Calculations with revPBE+D3(BJ), carried out in CP2K 2026.2, are used to find the share of Au replaced by Ga that brings the lattice parameter c of CuAu2Sn3 (P-31m) to 5.297 Å, within 0.004 Å. Of all possible settings, only 0, 8.33, 12.5 and 25 % are covered by calculations.

A first calculation at 8.33 % returns 5.356 Å. Since one run cannot show the direction, a second is made at 0 % after this high value. It returns 5.375 Å.

Going the other way, to 25 %, gives 5.300 Å. With that, the result lies within the tolerance, and the search stops after three runs.